I want to find the strain along [0001] under uniaxial stress at which Zn2Cd2SeS3 (P3m1) has a band gap of 2.098 eV, within 0.004 eV. For this I use HSE06@PBE in GPAW. These values rest on structures that had already been relaxed, using PBEsol rather than the present method. The runs I have available cover 0, +0.5, +1 and +1.5 % and nothing in between.

At +1 % I obtain 2.131 eV. That is too high, and a single run does not tell me which way to go, so I try 0 % next. This gives 2.188 eV. The linear estimate from the last two runs is about +1.58 %. The nearest setting I can use is +1.5 %, and there I obtain 2.099 eV. That is within the tolerance, so I stop here.